## Volume per atom of Si3Ge4Sn3 (R3m) as a function of biaxial strain in the (11-20) plane

The task is to find the biaxial strain in the (11-20) plane at which the volume per atom of Si3Ge4Sn3 (R3m) reaches 25.927 Å³, within 0.050 Å³. revTPSS calculations in VASP provide the answer. The available runs cover 0, +1, +2 and +3 % and no settings in between.

We start at 0 % and obtain 25.538 Å³. The current result is too low, and stretching a crystal usually gives it more volume. The search therefore tries +1 % next and obtains 25.897 Å³. This is close enough to 25.927 Å³ to meet the tolerance, so no further runs follow.